Search among copper-doped crystals for a given substitution energy

13 copper-doped crystals. Looking for a substitution energy of 0.462 eV (within 0.050 eV). One calculation per candidate, SevenNet-0 in SevenNet 0.13.0. Earlier calculations give the distance to the site's neighbours of each candidate. They are listed below.

```
candidate,crystal structure,defect,mean distance to neighbours (Å)
LaInAu,P-62m,"Cu-doped, cell of 27 atoms",2.97
Al2Au,antifluorite,"Cu-doped, cell of 48 atoms",2.52
Mg3ZnO4,P2/m,"Cu-doped, cell of 32 atoms",2.16
Al2GaCo2,P3m1,"Cu-doped, cell of 30 atoms",2.47
Al4Ni3Pt,P4/mmm,"Cu-doped, cell of 32 atoms",2.56
ZnSiN2,Pna2_1,"Cu-doped, cell of 32 atoms",2.07
Mg2Hf3O8,P6_3mc,"Cu-doped, cell of 26 atoms",2.14
ZnCdTeSe,R3m,"Cu-doped, cell of 28 atoms",2.51
CaMgNi4,F-43m,"Cu-doped, cell of 24 atoms",2.50
BeCo,CsCl type,"Cu-doped, cell of 32 atoms",2.36
CaAg,Cmcm,"Cu-doped, cell of 24 atoms",3.07
SiGe,zinc blende,"Cu-doped, cell of 54 atoms",2.35
Mg2ZnCdS4,I-42m,"Cu-doped, +1.2% biaxial strain in the (001) plane, cell of 32 atoms",2.35
```

For copper-doped crystals, a larger distance to the site's neighbours mostly goes with a lower substitution energy. That is from earlier results. We use it to pick the next candidate.

Began with Cu-doped ZnSiN2, which gives 1.617 eV. The value is too high. With a larger distance to the site's neighbours of 2.36 Å, Cu-doped BeCo is next and gives 1.619 eV. Result for Cu-doped BeCo went the wrong way. Distance to the site's neighbours alone does not decide it. Continuing. Over target, so larger distance to the site's neighbours next. Candidate Cu-doped Al2Au, distance to the site's neighbours 2.52 Å. Result: 0.779 eV. Linear estimate: distance to the site's neighbours near 2.58 Å. Nearest remaining candidate is Cu-doped Al4Ni3Pt, at 2.56 Å. Got 0.696 eV. Too high. Next comes Cu-doped LaInAu, whose distance to the site's neighbours is larger at 2.97 Å. Its result is 1.019 eV. Cu-doped LaInAu moved away from the target, against the rule of thumb. So distance to the site's neighbours is not all that counts. Search continues. Over target, so larger distance to the site's neighbours next. Candidate Cu-doped CaAg, distance to the site's neighbours 3.07 Å. Result: 0.484 eV. The crystal we looked for is found. The search ends.